**A wanted maximum zone-centre phonon frequency without LO shift for K2TaNbO6 (P4/mmm): finding the right biaxial strain in the (110) plane**

A value of the biaxial strain in the (110) plane is looked for at which the maximum zone-centre phonon frequency without LO shift of K2TaNbO6 (P4/mmm) lies within 3.0 cm⁻¹ of 819.5 cm⁻¹. The calculations are done in VASP with PBEsol. Runs are restricted to a fixed set of settings, namely -0.5, 0, +0.5 and +1 %.

To begin with, a calculation is made at -0.5 %. It gives 840.4 cm⁻¹.

A value that is too high was found at the first setting, which lies at the edge of the available range. All remaining candidates are on one side of it. 0 % is therefore chosen, and the result is 819.6 cm⁻¹.

The result is close enough to the target, 819.5 cm⁻¹, and no further runs are needed. In total, two runs were made.